### Finding a crystal with a given Debye temperature among crystals of space group Pm

The task was to identify, among 15 crystals of space group Pm, a crystal with a Debye temperature of 487.2 K ± 10.0 K. I calculated candidates one by one using MACE-MPA-0 in MACE. The table below gives the mean nearest-neighbour distance of each candidate, taken from earlier calculations.

| candidate | mean nearest-neighbour distance (Å) |
|---|---|
| Zn6TeSe3S2 | 2.429 |
| GaIn5SbAs4P | 2.628 |
| TiCdH2O4 | 1.450 |
| AlBSbAs | 2.284 |
| MgZn2HgO4 | 2.032 |
| Zn2Cd2Se3S | 2.485 |
| Ga7SbAs8 | 2.499 |
| MgZn2SnO4 | 2.025 |
| IrRu2MoO8 | 1.985 |
| Co2NiPtB4 | 1.981 |
| AlGaIn6P8 | 2.508 |
| Zr2HfNiSi4 | 2.484 |
| Cd3Ni2Ag2Sn3 | 2.706 |
| Ni5PtSi4Ge2 | 2.369 |
| TiRuWN3 | 2.044 |

Earlier results for crystals of space group Pm link the two properties: a larger mean nearest-neighbour distance mostly means a lower Debye temperature. I pick the candidate accordingly.

Starting candidate: GaIn5SbAs4P, result 218.1 K.

The result is below the target. Next came TiCdH2O4, with a smaller mean nearest-neighbour distance of 1.450 Å, which gave 492.6 K.

This is the crystal the search was meant to find, and no further candidates need checking.